**The pressure at which Ru (hcp) attains a prescribed melting point**

The question considered here is which pressure brings the melting point of Ru (hcp) to 2973.09 K, to within 10.00 K. It is answered by calculations in VASP 6.6.1 with PBEsol. Melting was simulated with a machine-learned potential, and the result corrected to PBEsol. Runs were possible at 0, 2, 4 and 8 GPa only, and the discussion below is confined to these settings.

As a starting point, the calculation at 2 GPa gives 2782.75 K. The value lies below the target. To establish the direction of the dependence, the calculation is repeated at 4 GPa, where the result is 2826.18 K. Since the direction was correct but the step too small, the search proceeds further, to 8 GPa, where the value is 2968.40 K. This lies within the tolerance, and the search therefore ends after three runs.